For InTe (rock salt), we search for the biaxial strain in the (001) plane that brings the density to 6.93 g/cm³, within 0.02 g/cm³. Each run uses PBE+D3(BJ) in Quantum ESPRESSO 7.5. Only the settings -3.6, -2.4, -1.2 and 0 % are available for a run, and the search stays within them.

The first run, at 0 %, gives 6.82 g/cm³. At this point the value is too low. The next run uses -2.4 %, because stretching a crystal usually lowers its density, and it gives 7.03 g/cm³. Drawing a straight line through the last two results, we expect the target at about -1.3 %. The closest setting we can use is -1.2 %, which yields 6.93 g/cm³. This meets the target of 6.93 g/cm³ within the tolerance, after three runs in total.